At which pressure does the mean nearest-neighbour distance of CuHgAs (P4/nmm) equal 2.4912 Å, within 0.0010 Å? PBE calculations in the unnamed code are used to answer this. Runs are available at 0, 1.5, 3 and 6 GPa and at no intermediate or further settings.

The run at 0 GPa is the first and gives 2.4999 Å. Because pressure usually brings the atoms closer together, a value that is too high indicates which side to search. The next setting was 1.5 GPa, and the result was 2.4934 Å. The last step did not go far enough, although the direction was correct. The run at 3 GPa gives 2.4875 Å. The results for the neighbouring settings 1.5 GPa and 3 GPa enclose 2.4912 Å, but both miss it by more than the tolerance. The search therefore finds no suitable setting. The closest value is 2.4934 Å for 1.5 GPa, and a straight line between the two results gives about 2.1 GPa.